## Search among crystals that contain tin for a given formation energy

Among 10 crystals that contain tin, the workflow seeks one with a formation energy within 0.05 eV/atom of 0.65 eV/atom, calculating the formation energy with PET-OMAD-S in UPET for one candidate at a time. Earlier calculations give the mean nearest-neighbour distance of each candidate:

```
candidate            mean nearest-neighbour distance (Å)
Si2GeSnPbC3 (Cm)                                   2.063
GeSn2Pb4C (P3m1)                                   2.580
Li2AgAuSn2 (P-6m2)                                 2.797
CuAg5Sn2 (Pmm2)                                    2.860
Sn2TeS3 (R-3m)                                     2.640
BaSrCa2Sn2 (Pmn2_1)                                3.294
CsSnI2Br (P4/mmm)                                  3.214
YNb5VSn6 (Cmm2)                                    2.869
Cu2HgSnSeS3 (Cm)                                   2.345
Nb3Sn (Cu3Au type)                                 2.955
```

Earlier results for crystals that contain tin indicate that those with a larger mean nearest-neighbour distance mostly have a lower formation energy, and the search uses this.

1. Starting with CsSnI2Br, the result is -1.16 eV/atom.
2. To raise the result, Si2GeSnPbC3 is tried, with a smaller mean nearest-neighbour distance of 2.063 Å. It gives 0.62 eV/atom.

With this crystal the target 0.65 eV/atom is met, and the search ends after two runs.